Which strain along [0001] under uniaxial stress brings the volume per atom of Mg2TiSiO6 (R3) to 10.11 Å³, within 0.01 Å³? The answer is sought with rigid-ion Morse in LAMMPS. Calculations are available only at the following settings: 0, +1, +2 and +3 %.

The search begins at +1 %, with a result of 9.97 Å³.

So far the result is too low. It is known that stretching a crystal usually gives it more volume. The search therefore continues with +3 % and obtains 10.11 Å³.

This lies within the tolerance of the target, so the search ends after two runs.